Here is the question. At which biaxial strain in the (001) plane does the mean nearest-neighbour distance of Sn4Se3S5 (Cm) reach 2.631 Å, within 0.001 Å? We answer it with PET-OMat-S calculations in UPET. There are runs at -1.5, -1, -0.5 and 0 %. Those are the only settings we can use.

Start with -1 %. The value comes out at 2.634 Å. The value came out too high. What we know is that stretching a crystal usually moves its atoms apart. So -1.5 % is the sensible next step. It gives 2.631 Å. That result falls inside the tolerance. The search ends here, with two runs in total.